At which pressure does the density of VC (rock salt) come to 5.965 g/cm³, within 0.020 g/cm³? We answer this with MACE-MPA-0 calculations in MACE 0.3.16. We can only run the calculation at 0, 3, 6 and 12 GPa.

The first run, at 6 GPa, gives 5.915 g/cm³. The value so far is too low. Since pressure raises the density, the next setting to try is 12 GPa, which gave 6.007 g/cm³. Between 6 GPa and 12 GPa the result crosses the target of 5.965 g/cm³, but there is no setting between them to try, and neither result is within the tolerance. The best we have is 12 GPa, at 6.007 g/cm³. A linear estimate puts the crossing near 9.3 GPa.